**Protocol: setting the distance to the site's neighbours of YCl (sheet) through the share of Cl replaced by S**

The aim of this experiment is to find the share of Cl replaced by S at which YCl (sheet) has a distance to the site's neighbours of 2.624 Å, with a tolerance of 0.001 Å. The runs use PET-OMat-S in UPET. The possible settings for a run are limited to 0, 5.56, 12.5 and 25 %, so the answer has to be found among these values.

We begin at 25 %, which yields 2.609 Å. The starting setting was the most extreme one available, and the value it produced was too low. It follows that the answer must lie among the settings on one side only. The next step therefore takes 12.5 %, with the result 2.625 Å. That is within the tolerance, and no further run is needed.